The biaxial strain in the (001) plane required for a chosen phonon-limited hole mobility at 300 K in CdS (zinc blende)

At which biaxial strain in the (001) plane does the phonon-limited hole mobility at 300 K of CdS (zinc blende) come to 35 cm²/(V s), to within 1 cm²/(V s)? We answer this question with PBEsol calculations in Quantum ESPRESSO 7.5. The mobility also draws on other calculations: HSE06 bands from VASP, and GGA electron–phonon couplings from Quantum ESPRESSO. Calculations are available only at the following settings: -3.6, -2.4, -1.2 and 0 %.

At 0 %, the initial run gives 29 cm²/(V s).
The first run was placed at one end of the range of settings, and its result came out too low. Only settings on one side are left to try, so the search moves to -2.4 %, which gives 40 cm²/(V s).
Drawing a straight line through the two most recent points, we expect the target at roughly -1.3 %. The closest setting we can use is -1.2 %. It gives 35 cm²/(V s).
The result therefore meets the target within the tolerance. In total, three runs were needed.

The following table gathers the runs just described, arranged in the order in which they were performed.

```
strain (%)  hole mobility at 300 K (cm²/(V s))
0                                           29
-2.4                                        40
-1.2                                        35
```